The search covered 10 crystals that contain carbon, and the aim was a longitudinal speed of sound of 10.957 km/s, within 0.200 km/s. The longitudinal speed of sound was obtained for each candidate in turn with r2SCAN+rVV10 in VASP. Already known for all candidates was the mean atomic mass, as shown in the following table.

```
candidate,structure,mean atomic mass (u)
NbC,rock salt,52.46
SnC,zinc blende,65.36
SiC,zinc blende,20.05
Si5Ge2C,P-42m,37.21
ZrC,rock salt,51.62
GeC,zinc blende,42.32
Y6AlGaC2,Fm-3m,65.42
TiSiC2,P-4m2,24.99
HfSiC2,P-4m2,57.65
TiC,rock salt,29.94
```

Previous results had indicated that, among crystals that contain carbon, a higher mean atomic mass usually meant a lower longitudinal speed of sound, and candidates were chosen with this in view. The first crystal calculated was SnC. Its longitudinal speed of sound came out at 6.238 km/s. Too low a value led to TiSiC2, whose mean atomic mass of 24.99 u was lower. The calculation gave 9.021 km/s. The value lay below the target. The next candidate therefore had a lower mean atomic mass: SiC, with 20.05 u, which gave 12.454 km/s. After three runs, the search was brought to a close with no crystal found. The results gathered up to that point, read according to the guiding rule, placed the mean atomic mass of the sought crystal between 20.05 u and 24.99 u. No remaining candidate had a value in that interval, and the closest result had been 12.454 km/s for SiC.